Matching a target minimum direct gap within a set of crystals with the wurtzite structure

Among 10 crystals with the wurtzite structure, we look for a minimum direct gap of 0.9 eV. A deviation of up to 0.1 eV is accepted. Candidates are calculated one by one with LDA, using FLEUR. The atomic positions and cells were first relaxed with r2SCAN. The table below gives the mean atomic mass of all candidates. These values are known beforehand.

| candidate | mean atomic mass (u) |
|---|---|
| CdSe | 95.69 |
| AlAs | 50.95 |
| CdS | 72.23 |
| AlN | 20.49 |
| MgSe | 51.64 |
| GaAs | 72.32 |
| SiGe | 50.36 |
| AlSb | 74.37 |
| BeSe | 43.99 |
| BAs | 42.87 |

We use a trend from earlier results. In crystals with the wurtzite structure, the minimum direct gap is mostly smaller when the mean atomic mass is higher. The search begins with AlAs, which gives 1.7 eV. This is too high. So the next crystal should have a higher mean atomic mass. We take CdS, with mean atomic mass 72.23 u. It gives 0.9 eV. This is the crystal we wanted. It took two runs.